This search determines the thickness of a film with (11-20) faces that brings the minimum direct gap of MgZn2CdS4 (P3m1) to 2.540 eV (tolerance 0.030 eV). Each run is a PBEsol calculation in VASP 6.6.1. Runs are available only at 3.9, 5.9, 7.8 and 9.8 Å.

A first calculation at 7.8 Å yields 2.449 eV. The result is below the target. To learn the direction, a run at 9.8 Å follows, which gives 2.285 eV. Since the value moved away from the target, 3.9 Å on the other side comes next and yields 2.913 eV. With the target bracketed by 3.9 Å and 7.8 Å, the setting 5.9 Å between them comes next. It yields 2.549 eV. This meets the target of 2.540 eV within the allowed deviation. No further runs are needed.